The question is which of 12 films that contain phosphorus has a work function of 4.45 eV, within 0.06 eV. Candidates were calculated one after another with PBEsol using the unnamed plane-wave code. The following table gives the mean nearest-neighbour distance of the candidates, taken from earlier calculations.

```
candidate          crystal structure                    film  mean nearest-neighbour distance (Å)
WP2(010)                      Cmc2_1                  11.1 Å                               2.2739
Ti10Ta5Bi3P2(110)                  –  12 Å, P at the surface                               2.7409
FeP(100)                        Pnma                   5.1 Å                               2.2157
Mn2P(10-10)                    P-62m                  10.4 Å                               2.2819
Sr3P2(10-10)                   P-3m1                  17.6 Å                               2.9746
TaNbP2(010)                       Pc                   4.7 Å                               2.4828
Sc2BiP(11-20)               P6_3/mmc                   5.7 Å                               2.6234
AlB2AsP2(11-20)                 P3m1                  10.0 Å                               2.0525
ScMnNi2P2(010)                Pmc2_1                  20.6 Å                               2.3195
Ba2Ag2BiP(11-20)               P-6m2                   7.1 Å                               2.8201
HfP(11-20)                  P6_3/mmc                   7.3 Å                               2.4949
Mo3P2C(10-10)                    R32                   7.8 Å                               2.2252
```

In the search, use was made of the tendency, seen in earlier results for films that contain phosphorus, of a larger mean nearest-neighbour distance to go mostly with a smaller work function. First, FeP(100) was calculated, yielding a work function of 5.10 eV. This result is too high, so a candidate with a larger mean nearest-neighbour distance was taken next: HfP(11-20), with a mean nearest-neighbour distance of 2.4949 Å. It gave 4.09 eV. A straight line through the last two results places the target at a mean nearest-neighbour distance of about 2.3954 Å. Of the remaining candidates, ScMnNi2P2(010) comes nearest (2.3195 Å), and it gave 3.16 eV. For ScMnNi2P2(010), the value departed from the target, showing that the mean nearest-neighbour distance is not all that matters. The search went on. A crystal with a smaller mean nearest-neighbour distance was needed after this low value, and Mo3P2C(10-10), at 2.2252 Å, was calculated, giving 4.43 eV. Since the result corresponds to the target of 4.45 eV, this crystal was taken as the one sought.